We sought, among 13 crystals of space group Pmn2_1, one with a minimum direct gap of 5.781 eV, within 0.200 eV. The minimum direct gap was calculated for one candidate at a time, using HSE06 in VASP 6.6.1. Structural relaxation had been carried out beforehand with PBEsol. Each candidate's mean atomic mass, known in advance, appears in the table below.

```
candidate  mean atomic mass (u)
SnGeSiC                      58
FePI                         71
FeSbI                       102
FeSeS                        56
Zn2SeS                       60
Li2AlGaO4                    22
Li3VO4                       17
AgBiPCl                      96
HfTiO4                       48
GaHO2                        26
CdPbS2                       96
CuBiPCl                      85
SiGe3                        61
```

Earlier results for crystals of space group Pmn2_1 show that those with a higher mean atomic mass mostly have a smaller minimum direct gap, and this trend guided the choice of candidates.

1. For HfTiO4, the first candidate, the calculated minimum direct gap is 5.130 eV.
2. With the value below the target, we turned to GaHO2, whose mean atomic mass is lower at 26 u, giving 5.280 eV.
3. The result falls short of the target. Moving to a lower mean atomic mass, we calculated Li3VO4 (17 u) and obtained 5.719 eV.

With this result within the tolerance, the crystal meets the target of 5.781 eV, and no further candidates were examined.